To pin down the biaxial strain in the (0001) plane at which SnC (wurtzite) had a band gap of 0.887 eV, within 0.005 eV, a series of PBEsol runs was made in ABINIT 10.8.3. Only a fixed set of settings was available for the simulations: -0.75, 0, +0.75 and +1.5 %.

The search began at 0 %, which gave 0.973 eV.
Too high, and with only one point the direction was unknown. A second run at +1.5 % gave 0.888 eV.
With that, the target of 0.887 eV was met, and the search stopped.